## Finding a set defect formation energy among point defects in crystals that contain carbon

Search over 13 point defects in crystals that contain carbon for a defect formation energy of 1.62 eV, within 0.20 eV. Method: r2SCAN. Program: VASP. One candidate per run.

Outward shift of the neighbours for each candidate, from earlier calculations:

```
candidate  crystal structure                                             defect  mean outward shift of neighbours (Å)
GaMo2C              P6_3/mmc                Mo-on-Ga antisite, cell of 32 atoms                                  0.01
Si5C3                  P-43m  C-on-Si antisite (next to 4 Si), cell of 32 atoms                                 −0.25
Si2GeC                   R3m          C vacancy (site 1 of 2), cell of 31 atoms                                 −0.22
TiTaNb2C4               P2/m                       Ta vacancy, cell of 31 atoms                                  0.06
Hf2Mo2C3                 R3m         Mo vacancy (6-fold site), cell of 27 atoms                                  0.06
MgGeCS                  Pmm2                        S vacancy, cell of 31 atoms                                 −0.06
ZrNbCN                P4/mmm                        C vacancy, cell of 31 atoms                                  0.11
HfTiCN                   R3m                       Ti vacancy, cell of 27 atoms                                  0.12
HfTiC2                  R-3m                Hf-on-Ti antisite, cell of 28 atoms                                  0.04
Si2GeSnC2              I-4m2                       Sn vacancy, cell of 29 atoms                                  0.16
Si3Ge3SnC               Pmm2                Si-on-Sn antisite, cell of 32 atoms                                 −0.18
Hf3TiC4                 Pmmm                       Ti vacancy, cell of 31 atoms                                  0.13
Nb2AsC              P6_3/mmc                       As vacancy, cell of 31 atoms                                  0.03
```

Trend for point defects in crystals that contain carbon: larger outward shift of the neighbours, mostly higher defect formation energy. Used to guide the search.

The Ti vacancy in HfTiCN is calculated first. It gives 5.41 eV. Too high. Next is a crystal with a smaller outward shift of the neighbours, the Mo-on-Ga antisite in GaMo2C at 0.01 Å. Result: 1.66 eV. This is the one that was looked for, with the target of 1.62 eV met.